One of 15 point defects in crystals that contain germanium with a substitution energy of 0.928 eV, within a tolerance of 0.100 eV, is sought. The candidates are calculated in turn with PBE, using VASP.

For each candidate, the change in volume per atom has already been calculated. The values are given below.

<table>
<tr><th>candidate</th><th>crystal structure</th><th>defect</th><th>change in volume (%)</th></tr>
<tr><td>Si4Ge</td><td>Imma</td><td>Bi-doped, cell of 30 atoms</td><td>1.989</td></tr>
<tr><td>Ge</td><td>P6_3/mmc</td><td>Al-doped, cell of 32 atoms</td><td>0.061</td></tr>
<tr><td>Ge2SnTeSe2</td><td>P3m1</td><td>In-doped, cell of 24 atoms</td><td>−0.854</td></tr>
<tr><td>Si14GeSn</td><td>P-42m</td><td>As-doped, cell of 32 atoms</td><td>0.198</td></tr>
<tr><td>ZnGeAsP</td><td>R3m</td><td>Ga-doped, cell of 28 atoms</td><td>0.571</td></tr>
<tr><td>Si5GeN8</td><td>I-4</td><td>C-doped, cell of 28 atoms</td><td>1.160</td></tr>
<tr><td>Pd6Si2Ge</td><td>P3</td><td>Bi-doped, cell of 27 atoms</td><td>3.680</td></tr>
<tr><td>Si5GeC4</td><td>Cm</td><td>Ga-doped, cell of 30 atoms</td><td>0.833</td></tr>
<tr><td>Si3GeSn2N8</td><td>C2</td><td>Al-doped, cell of 28 atoms</td><td>1.667</td></tr>
<tr><td>Ge3N4</td><td>P6_3/m</td><td>S-doped, cell of 28 atoms</td><td>4.829</td></tr>
<tr><td>Ge2SnTe2Se</td><td>P3m1</td><td>S-doped, cell of 24 atoms</td><td>−1.889</td></tr>
<tr><td>SiGe3</td><td>P3m1</td><td>As-doped, cell of 36 atoms</td><td>0.940</td></tr>
<tr><td>ZrTiGe2O8</td><td>Immm</td><td>Bi-doped, cell of 36 atoms</td><td>4.117</td></tr>
<tr><td>WMoSi2Ge2</td><td>P4mm</td><td>Mn-doped, cell of 24 atoms</td><td>−1.190</td></tr>
<tr><td>Mg4GeSnO8</td><td>P3m1</td><td>Ag-doped, cell of 28 atoms</td><td>3.270</td></tr>
</table>

Earlier results for point defects in crystals that contain germanium show that those with a larger change in volume per atom mostly have a higher substitution energy. This is used to guide the choice of candidates. The calculation is first performed for Ga-doped ZnGeAsP, yielding a substitution energy of −0.328 eV. This result is too low, so a crystal with a larger change in volume per atom is taken next: Bi-doped Si4Ge, with a change in volume per atom of 1.989 %. It gives 1.597 eV. A linear estimate from the last two results puts the target at a change in volume per atom of about 1.496 %. The closest remaining candidate is Al-doped Si3GeSn2N8 (1.667 %), for which 0.959 eV is obtained. Since this value lies within the tolerance, the crystal is identified as the one that was sought, three runs having been made in all.